The task is to find, among 12 crystals that contain gold, one with a basal-plane phonon-limited resistivity at 300 K of 3.5 μΩ cm within 0.5 μΩ cm. Candidates are calculated one by one with r2SCAN in the unnamed code. Each candidate's Fermi velocity, as found in earlier calculations, appears in the table below.

| candidate | structure | mean Fermi velocity (×10⁵ m/s) |
|---|---|---|
| InNiAuSn | P3m1 | 7.925 |
| Au3Pt | P-6m2 | 9.673 |
| AgAu3 | I4/mmm | 12.863 |
| Ag3Au | I4/mmm | 13.293 |
| NiAuSnSb | P3m1 | 7.348 |
| InAgAu2 | P3m1 | 10.735 |
| NaAu2 | P6/mmm | 13.468 |
| Au3Pd | I4/mmm | 9.882 |
| AuPt3 | I4/mmm | 3.229 |
| NiAuSn2 | P-3m1 | 7.764 |
| AuPd3 | I4/mmm | 2.427 |
| InNiAu2 | I-4m2 | 7.051 |

Earlier results for crystals that contain gold show that those with a higher Fermi velocity mostly have a lower basal-plane phonon-limited resistivity at 300 K. This guides the choice among the candidates.

For the first candidate, NiAuSnSb, the basal-plane phonon-limited resistivity at 300 K comes out as 10.9 μΩ cm. Since the value lies above the target, AgAu3 is chosen next for its higher Fermi velocity of 12.863 ×10⁵ m/s. It yields 3.4 μΩ cm. The result lies within the tolerance, so this crystal is the one sought. The search took two runs.